The search covers 14 crystals that contain calcium. The goal is a lattice thermal conductivity at 300 K of 10.76 W/(m K) within 0.50 W/(m K), calculated for each candidate in turn with PBEsol in GPAW. The table below lists the transverse speed of sound of each candidate, taken from earlier calculations.

```
candidate	transverse speed of sound (km/s)
CaSe (rock salt)	2.983
CaMgS2 (P4/mmm)	4.150
CsCaF3 (cubic perovskite)	2.642
Ca2MgS3 (P-3m1)	3.978
CaClF (P4/nmm)	3.086
CaCd2As2 (P-3m1)	2.325
Ca2MgTe3 (P-3m1)	2.370
CaMg2P2 (P-3m1)	4.285
CaS (rock salt)	3.961
Ca3AsCl3 (Pm-3m)	3.163
CaCd2P2 (P-3m1)	2.753
CaHgF4 (P4/mmm)	2.115
Ca2PCl (R-3m)	3.098
Ca3PCl3 (Pm-3m)	3.469
```

For crystals that contain calcium, previous calculations show that transverse speed of sound and lattice thermal conductivity at 300 K mostly rise together. A higher transverse speed of sound thus points to a higher lattice thermal conductivity at 300 K, and we choose accordingly. First you compute CaHgF4 and get 2.64 W/(m K). The value is too low. Next is CaClF, whose transverse speed of sound of 3.086 km/s is higher, and the result is 3.33 W/(m K). Too low, so you choose Ca2MgS3, whose transverse speed of sound is higher at 3.978 km/s. The calculation gives 10.69 W/(m K). That matches the target of 10.76 W/(m K), and the search ends after three runs.